Runs with PBEsol in the unnamed code are used to find the pressure that brings the band gap of MnO2 (Fd-3m) to 0.40 eV, within 0.01 eV. Calculations are available only at -2, -1, 0, 0.3 and 1.5 GPa.

The first result, at 1.5 GPa, is 0.28 eV.
Too low at the end of the range: the first run leaves only one side to search. Running 0.3 GPa next gives 0.32 eV.
The last two runs, joined by a straight line, point to about −2.10 GPa. At −2 GPa, the nearest available setting, the value is 0.39 eV.
That is close enough to 0.40 eV. The search needed three runs in all.

All runs described above are collected here in order.

| pressure (GPa) | band gap (eV) |
|---|---|
| 1.5 | 0.28 |
| 0.3 | 0.32 |
| −2 | 0.39 |